Goal: find, among 10 crystals that contain copper, a crystal whose Debye temperature is 378.47 K within 10.00 K. Calculations use PBE in SIESTA, one candidate at a time. Known volumes per atom of the candidates, taken from earlier calculations:

```
candidate,structure,volume per atom (Å³)
Cu4Br3Cl,Pm-3m,19.39
SrCuO2,P4/mmm,13.73
GaCuO2,P6_3/mmc,11.44
In3CoCu,P3m1,19.01
Li2Cu2AgCl5,C2/m,21.65
CuSn2,fluorite,23.06
ZrAlCu2,Heusler,15.22
ZnCuSe2,R3m,23.05
TiCu,CsCl type,14.56
CuH,wurtzite,7.97
```

Previous data on crystals that contain copper link a larger volume per atom to a lower Debye temperature in most cases, and that steers which candidate comes next.

1. First candidate: CuSn2, with a Debye temperature of 170.01 K.
2. Too low. Next is SrCuO2, which has a smaller volume per atom (13.73 Å³), giving 477.10 K.
3. A linear estimate from the last two results places the target near a volume per atom of 16.73 Å³. The closest remaining candidate is ZrAlCu2 (15.22 Å³), which gives 364.31 K.
4. The linear estimate from the last two results is a volume per atom of about 15.03 Å³. Of the crystals left, TiCu, at 14.56 Å³, is nearest, and it gives 380.16 K.

This is the crystal we were looking for, so the search stops here.